Search among crystals of space group Imm2 for a target band gap

A band gap of 2.66 eV, within 0.20 eV, is looked for among 12 crystals of space group Imm2. Candidates are calculated singly with HSEsol in VASP 6.6.1. The calculations were done on structures that had previously been relaxed with r2SCAN.

For each candidate, the mean atomic mass is known beforehand. These values are listed here.

```
candidate	mean atomic mass (u)
Mg2Zn2CdO5	37.18
GaIn2SbAs2	95.16
AlGa2As2P	57.87
MgZn2S3	41.87
GaIn2Sb3	110.77
ScAl2GaO6	26.46
LaSc3S6	46.61
Ga2SbAs2P	73.67
GaIn2SbP2	80.51
Hf2TiVO8	48.65
SiGeO4	27.45
GaIn2SbN2	74.86
```

Previous calculations on crystals of space group Imm2 mostly show a smaller band gap for those with a higher mean atomic mass. The search was guided accordingly. The first candidate is Ga2SbAs2P, for which 0.00 eV is obtained. The value lies below the target, and a candidate with a lower mean atomic mass is taken: Mg2Zn2CdO5 (37.18 u), which gives 2.71 eV. The search is complete at this point. The crystal sought is this one, found after two runs.